The target is a linear thermal expansion coefficient at 300 K of 17.65 ×10⁻⁶/K, with a tolerance of 0.80 ×10⁻⁶/K, and the candidates are 11 crystals of space group Pm-3m. Their linear thermal expansion coefficient at 300 K is calculated one by one with PET-OMAD-S in UPET 0.3.1.

The following table collects the bulk modulus of every candidate, taken from earlier calculations.

```
candidate,bulk modulus (GPa)
Mg8Ge3Pb,45.86
Na8SeS3,28.63
Li8SeS3,38.56
Sr4SeS3,48.33
K8SeS3,19.08
K4ICl3,16.28
Y4SeS3,93.10
BaSr3O4,84.52
Sn3PbTe4,42.13
TiGa3N4,242.99
Ni3PtSi8,150.13
```

Earlier results suggest a useful rule for crystals of space group Pm-3m: where the bulk modulus is higher, the linear thermal expansion coefficient at 300 K is mostly smaller. The search followed this rule in choosing candidates.

The first calculation is made for Y4SeS3 and gives 9.84 ×10⁻⁶/K.

This is too low, so a crystal with a lower bulk modulus is tried next: Mg8Ge3Pb, whose bulk modulus is 45.86 GPa. It gives 18.11 ×10⁻⁶/K.

With this result the search is complete: this crystal is the one that was looked for, and it took two runs to find it.